This entry searches for the share of P replaced by As at which the density of states near the Fermi level of VP (NiAs type) is 0.720 states/eV per atom, allowing 0.003 states/eV per atom. PBEsol calculations in GPAW supply the values. For reference, the settings that can be run are 0, 33.3, 50, 83.3 and 100 %. Values in between cannot be computed directly.

I start at 83.3 %, which gives 0.710 states/eV per atom.

Too low so far. Since a single run gives no direction, a second one follows at 50 %, with 0.684 states/eV per atom.

A straight line through the last two runs reaches the target at about 96 %. The nearest available setting is 100 %, which gives 0.718 states/eV per atom.

This meets the target of 0.720 states/eV per atom within the tolerance, which ends the search.

The table below lists all runs described above, in the order in which they were made.

```
share replaced (%),DOS within 0.4 eV of the Fermi level (states/eV per atom)
83.3,0.710
50,0.684
100,0.718
```